A crystal with a minimum optical phonon frequency of 49.12 cm⁻¹, within a tolerance of 8.00 cm⁻¹, is sought among 13 crystals of two elements. Calculations are performed one crystal at a time, with PBEsol in Quantum ESPRESSO. For each candidate, the bulk modulus has been obtained in earlier calculations. These values are listed here.

```
candidate          bulk modulus (GPa)
ZrSi (Cmcm)                     152.3
ScAg2 (I4/mmm)                  105.2
Al5Ni (P4/mmm)                  100.2
GaRh (P2_13)                    197.0
TaP (I4_1md)                    220.6
Al2Cu (I4/mcm)                  110.0
RuB2 (Fddd)                     318.0
MoSb (WC type)                  157.1
RhTe (NiAs type)                146.2
Ba2Si (Pnma)                     25.7
PtRu2 (CdI2 type)               316.4
CdAs2 (I4_122)                   44.9
CaSi2 (R-3m)                     65.5
```

Among crystals of two elements, a higher bulk modulus has mostly been found together with a higher minimum optical phonon frequency in earlier results, and the search is guided accordingly.

A first calculation for MoSb gave a minimum optical phonon frequency of 237.20 cm⁻¹. As the last result is too high, Ba2Si, with a lower bulk modulus (25.7 GPa), was calculated next and gave 38.57 cm⁻¹. Joining the last two results by a straight line, the target corresponds to a bulk modulus of approximately 32.7 GPa. The calculation for CdAs2, the nearest remaining candidate at 44.9 GPa, gave 46.90 cm⁻¹. With this result inside the tolerance, the search among the crystals was concluded after three runs.